The band gap of crystals that contain oxygen and selection of a candidate with the target value

A crystal with a band gap of 2.2 eV, within 0.2 eV, was searched for among 14 crystals that contain oxygen. To this end, the band gap was computed with GPAW, using MS2, for one candidate at a time. The structures used here were obtained from a preceding relaxation with r2SCAN.

The following table gives the known mean atomic mass for each candidate.

```json
[
  {"candidate": "BiFeO3", "structure": "R3c", "mean atomic mass (u)": 63},
  {"candidate": "SrV2O6", "structure": "Fm-3m", "mean atomic mass (u)": 32},
  {"candidate": "SiGeO4", "structure": "P2_1", "mean atomic mass (u)": 27},
  {"candidate": "Si2GeCO8", "structure": "C2", "mean atomic mass (u)": 22},
  {"candidate": "TaPb2BiO6", "structure": "Pmm2", "mean atomic mass (u)": 90},
  {"candidate": "CaZnO2", "structure": "P-6m2", "mean atomic mass (u)": 34},
  {"candidate": "SnSiO4", "structure": "P321", "mean atomic mass (u)": 35},
  {"candidate": "Bi2O3", "structure": "P-3m1", "mean atomic mass (u)": 93},
  {"candidate": "Cs2K3AgTeO2", "structure": "P-4m2", "mean atomic mass (u)": 72},
  {"candidate": "Sc2AlGaO6", "structure": "Cm", "mean atomic mass (u)": 28},
  {"candidate": "Sc2TiGeO7", "structure": "Cm", "mean atomic mass (u)": 29},
  {"candidate": "Cs2K3LiTeO2", "structure": "P-4m2", "mean atomic mass (u)": 61},
  {"candidate": "MgGeO3", "structure": "R-3", "mean atomic mass (u)": 29},
  {"candidate": "ScAlO3", "structure": "P4/mbm", "mean atomic mass (u)": 24}
]
```

Candidates were selected with the help of earlier results for crystals that contain oxygen, which show that a higher mean atomic mass mostly coincides with a smaller band gap.

1. The search was started with Si2GeCO8, giving 5.3 eV.
2. As the value was too high, BiFeO3 was taken next because of its higher mean atomic mass of 63 u. A value of 0.6 eV was obtained.
3. The value being below the target, the next candidate was SnSiO4, which has a lower mean atomic mass (35 u). It gave 2.7 eV.
4. Since the value exceeded the target, Cs2K3LiTeO2, with a higher mean atomic mass of 61 u, was calculated next, yielding 0.9 eV.

The search was ended without a match after four runs. From the results obtained and the rule used to guide the search, the wanted crystal would be expected to have a mean atomic mass between 35 u and 61 u, but none of the untried candidates falls within this interval. The closest value was found for SnSiO4, at 2.7 eV.